The target is an effective electron mass of 0.194 mₑ, with a tolerance of 0.020 mₑ. There are 9 crystals of four elements to choose from. Each effective electron mass comes from an LAK calculation in VASP 6.6.1. The crystal structures were relaxed with r2SCAN before these calculations. Earlier calculations give the band gap for every candidate. They are listed here.

```
candidate           band gap (eV)
KHf2BiO6 (P4/mmm)            2.77
HfSnPb2O6 (C2/m)             3.05
Na2ZnSiO4 (C222_1)           3.84
YNbNi2Sn2 (R3m)              0.55
Li2TaNbO6 (Pmm2)             3.20
LaYZr2O7 (Imma)              4.07
LaTaPb2O6 (C2/m)             2.48
Ga5InSb5As (Cm)              0.40
Hg2PbTe2Se (Cm)              0.78
```

The choice of candidate relies on earlier results for crystals of four elements. In those results, the effective electron mass is mostly larger where the band gap is larger.

1. The search starts with HfSnPb2O6. The result is 0.342 mₑ.
2. The value exceeds the target. The search moves to a smaller band gap. LaTaPb2O6 has 2.48 eV and gives 0.388 mₑ.
3. The result for LaTaPb2O6 moved away from the target, against the rule of thumb. So the band gap is not all that counts. The search goes on. As the value is above the target, Hg2PbTe2Se is tried next, having a smaller band gap (0.78 eV). It yields 0.194 mₑ.

The search is complete after three runs. This crystal meets the target.